## Setting the share of Zr replaced by Ti to obtain a given lattice parameter c for ZrZnN2 (P3m1)

To find where the lattice parameter c of ZrZnN2 (P3m1) equals 5.275 Å within 0.004 Å, we vary the share of Zr replaced by Ti and calculate each setting with r2SCAN in the unnamed code. We compute this quantity only at 0, 33.3, 66.7 and 100 %.

At 66.7 %, the calculation yields 5.223 Å.

Being too low, this result needs a second run to indicate the direction. At 100 %, we obtain 5.201 Å.

The last step goes the wrong way, so we move to 0 %, on the other side, which gives 5.275 Å.

This run satisfies the tolerance and completes the search.